This search goes through 12 crystals of space group P4/mmm, one at a time, until one shows a linear thermal expansion coefficient at 300 K of 11.92 ×10⁻⁶/K within 0.60 ×10⁻⁶/K. Method: PET-OMAD-S in UPET. Each candidate and its bulk modulus, computed earlier:

```json
[
  {"candidate": "TiNbH4", "bulk modulus (GPa)": 158},
  {"candidate": "TiNbRu6", "bulk modulus (GPa)": 264},
  {"candidate": "ScInN2", "bulk modulus (GPa)": 182},
  {"candidate": "Mg2AgAu", "bulk modulus (GPa)": 77},
  {"candidate": "K2HCl", "bulk modulus (GPa)": 16},
  {"candidate": "SrAg", "bulk modulus (GPa)": 31},
  {"candidate": "NbW3", "bulk modulus (GPa)": 258},
  {"candidate": "BaSrTe2", "bulk modulus (GPa)": 32},
  {"candidate": "HfTa3C4", "bulk modulus (GPa)": 288},
  {"candidate": "AlCoCu2", "bulk modulus (GPa)": 166},
  {"candidate": "BaCaS2", "bulk modulus (GPa)": 51},
  {"candidate": "TaCo2Rh", "bulk modulus (GPa)": 244}
]
```

Among crystals of space group P4/mmm, a higher bulk modulus has mostly gone with a smaller linear thermal expansion coefficient at 300 K in earlier results, so that guides which candidate to try.

Starting with NbW3: 5.10 ×10⁻⁶/K.

Since the value is too low, AlCoCu2 is tried next for its lower bulk modulus of 166 GPa. It gives 11.85 ×10⁻⁶/K.

Found after two runs: this crystal is within the tolerance of the target value.